For a set of 11 aluminium vacancies in crystals that contain antimony, a candidate with a defect formation energy of 2.74 eV, within 0.04 eV, was sought. The calculations were performed with VASP 6.6.1 and PBE, one candidate at a time. The outward shift of the neighbours of each candidate, as known from earlier calculations, is listed in the following table.

| candidate | crystal structure | defect | mean outward shift of neighbours (Å) |
|---|---|---|---|
| Al4Sb2AsP | R3m | Al vacancy (next to 1 As and 3 Sb), cell of 31 atoms | −0.284 |
| Al2Ga2Sb2AsP | Pm | Al vacancy (next to 1 As and 3 Sb), cell of 31 atoms | −0.381 |
| Al2In3Sb2As3 | R3m | Al vacancy (next to 3 As and 1 Sb), cell of 29 atoms | −0.017 |
| AlGa2Sb3 | P3m1 | Al vacancy, cell of 23 atoms | −0.277 |
| Al6SbAs5 | P3m1 | Al vacancy (site 4 of 6), cell of 35 atoms | −0.248 |
| ScAlSb2 | R3m | Al vacancy, cell of 27 atoms | −0.103 |
| Al5Ga3Sb4P4 | R3m | Al vacancy (site 3 of 5), cell of 47 atoms | −0.494 |
| AlIn2SbAs2 | Imm2 | Al vacancy, cell of 29 atoms | −0.245 |
| AlGa2Sb2P | P3m1 | Al vacancy, cell of 23 atoms | −0.265 |
| Al2GaSb3 | P3m1 | Al vacancy (site 1 of 2), cell of 23 atoms | −0.262 |
| AlSb | wurtzite | Al vacancy, +1% biaxial strain in the (0001) plane, cell of 35 atoms | −0.152 |

Among aluminium vacancies in crystals that contain antimony, a larger outward shift of the neighbours has been found in earlier results to go mostly with a higher defect formation energy, and the selection was guided accordingly.

1. The search was started with the Al vacancy in AlGa2Sb2P, giving 2.40 eV.
2. A crystal with a larger outward shift of the neighbours was required, since the result was too low. For the Al vacancy in AlSb, with −0.152 Å, the calculation yielded 2.54 eV.
3. The result lay below the target. Accordingly, a candidate with a larger outward shift of the neighbours was selected, namely the Al vacancy in ScAlSb2 (−0.103 Å), which gave 2.75 eV.

Since this result lies within the tolerance, the search was concluded with this crystal.